For ZnTe (zinc blende), we search for the shear strain between [001] and [110] that brings the band gap to 1.621 eV, accepting any result within 0.010 eV. All runs use r2SCAN in the unnamed code. Runs are available at 0, +2.25, +4.5 and +6.75 % and at no other settings.

The search opens with a run at 0 %, which gives 1.789 eV. With the first run at a limit of the range and its value too high, the remaining choices all lie on one side. The run at +2.25 % yields 1.711 eV. From the last two results, a linear estimate places the target at roughly +4.8 %. The run at +4.5 %, the nearest available setting, yields 1.623 eV. With this result inside the tolerance, we stop after three runs.